Which of these 10 films that contain silicon has a work function of 4.18 eV, within 0.06 eV? I calculated the work function one candidate at a time with PBE in the unnamed plane-wave code.

From earlier calculations, the mean nearest-neighbour distance of each candidate is already known:

| candidate | crystal structure | film | mean nearest-neighbour distance (Å) |
|---|---|---|---|
| Na2CdSi(110) | F-43m | 12.3 Å | 2.91 |
| Si2GeC(11-20) | P3m1 | 5.2 Å | 2.00 |
| Co6MoSi6(10-11) | P6/mmm | 11.0 Å | 2.33 |
| VSiC2(11-20) | P3m1 | 6.3 Å | 1.85 |
| Mo2SiGe(100) | – | 10 Å, Mo at the surface | 2.52 |
| LuRu2Si2(100) | I4/mmm | 4.2 Å | 2.48 |
| SrSi2(001) | P4_132 | 4.9 Å | 2.62 |
| Ti2AlSi(010) | – | 7 Å, Al at the surface | 2.53 |
| CoNi2Si6(100) | Immm | 5.7 Å | 2.32 |
| TiPtSi2(010) | Pmc2_1 | 4.7 Å | 2.47 |

Past results on films that contain silicon point one way. A larger mean nearest-neighbour distance usually comes with a smaller work function, and that helps decide what to try. Starting with Mo2SiGe(100), the calculated work function is 4.26 eV. Too high. Going to a larger mean nearest-neighbour distance, I picked SrSi2(001) (2.62 Å), which gives 3.33 eV. A linear estimate from the two most recent results suggests a mean nearest-neighbour distance of approximately 2.53 Å. The nearest remaining candidate is Ti2AlSi(010), with 2.53 Å, which yields 4.25 eV. Nothing found after three runs. The goal was 4.18 eV, and the results point to a mean nearest-neighbour distance somewhere between 2.53 Å and 2.62 Å. No candidate left to try sits in that range. The nearest value came from Ti2AlSi(010), with 4.25 eV.